At which biaxial strain in the (10-10) plane does ZrMoN2 (R-3m) have a volume per atom of 10.965 Å³? We accept a deviation of 0.010 Å³. The calculations use PBE in VASP 6.6.1. You can run the calculation at -1.5, -0.75, 0, +0.75 and +1.5 %, but at no other setting.

At 0 %, the first run gives 11.099 Å³.

So far the result is too high. We use a known fact here: stretching a crystal usually gives it more volume. This points to -0.75 %, which gives 11.026 Å³.

We draw a straight line through the last two results. It meets the target at about -1.38 %. We run at -1.5 %, the closest setting we have, and get 10.967 Å³.

That meets the target of 10.965 Å³. No more runs are needed.